We want the biaxial strain in the (001) plane at which CaF2 (fluorite) has a band gap of 7.25 eV, with a tolerance of 0.02 eV. Each run is a PBEsol calculation in VASP. The available settings are -1, 0, +1 and +2 %. Values between them cannot be run.

The first setting tried is 0 %, which gives 7.20 eV. Too low. A single run does not say which way to change the setting, so the next run is at +2 %. It gives 6.90 eV. The last step went the wrong way. The next run is on the other side, at -1 %. It gives 7.25 eV. The result meets the target of 7.25 eV within the tolerance. The search stops here.